The question here is at which biaxial strain in its plane the band gap of InTe (single layer) reaches 1.556 eV, within 0.020 eV. We answer it with LDA calculations in CP2K 2026.2. Only a fixed set of settings is available for runs, namely 0, +0.5, +1 and +2 %.

At 0 %, the first calculation gives 1.663 eV. With the first run at one end of the range and its value too high, the remaining choices all lie on one side. Running +1 % gives 1.462 eV.

From a straight line through the last two points, the target should be at roughly +0.53 %. At +0.5 %, the nearest setting, we get 1.562 eV. This is close enough to the target of 1.556 eV, which ends the search after three runs.